Calculations with PBEsol, carried out in GPAW, are used to find the pressure at which Si5Ge4Sn3C4 (P3m1) has a volume per atom of 16.22 Å³, to within 0.06 Å³. At settings other than 0, 2.5, 5, 7.5 and 10 GPa, no runs could be done.

The search begins at 0 GPa, where the result is 17.58 Å³.

The current result is too high, and pressure lowers the volume per atom. This fixes the side on which the next setting is chosen. At 2.5 GPa the calculation gives 17.13 Å³.

By a linear estimate based on the last two runs, the target lies at about 7.6 GPa. The next run is therefore at 7.5 GPa, with the result 16.40 Å³.

Since the result moved toward the target without reaching it, the next run is made further on, at 10 GPa. It yields 16.09 Å³.

No available setting meets the tolerance. The target of 16.22 Å³ lies between the results for the neighbouring settings 7.5 GPa and 10 GPa, of which 10 GPa comes closer, at 16.09 Å³. A straight line through the two results reaches the target near 9.0 GPa.